# Matching a wanted band gap among crystals of space group P-3

Among 11 crystals of space group P-3, we seek one whose band gap is 3.5 eV, within 0.2 eV. Calculations with r2SCAN in VASP check the candidates one at a time. Earlier calculations give the volume per atom of each candidate. The table lists them.

| candidate | volume per atom (Å³) |
|---|---|
| Na2TeO3 | 15.0 |
| Ba3Si6N2O12 | 13.8 |
| CaMg4PbS6O24 | 12.6 |
| Cs3BiAs2F18 | 17.4 |
| CsW3Cl9 | 26.7 |
| KNa3Te2O6 | 16.3 |
| Cs3Bi2AsF18 | 18.0 |
| K3NaTe2O6 | 18.3 |
| La2Br3Cl3 | 29.3 |
| Li14P2N6O3 | 8.7 |
| Tl2SnAs2S6 | 25.9 |

Among crystals of space group P-3, a larger volume per atom mostly goes with a smaller band gap, according to earlier results. The search uses this to pick the next candidate.

The search begins with Li14P2N6O3. The calculation gives 4.5 eV. The result is above the target. We turn to a crystal with a larger volume per atom: CaMg4PbS6O24, at 12.6 Å³. Its result is 5.6 eV. This goes the wrong way. CaMg4PbS6O24 did not follow the trend, which shows that the volume per atom alone does not decide. We continue. To bring the value down, we need a larger volume per atom. Cs3Bi2AsF18 has 18.0 Å³ and gives 3.6 eV. That matches the target of 3.5 eV. The search ends here, after three runs.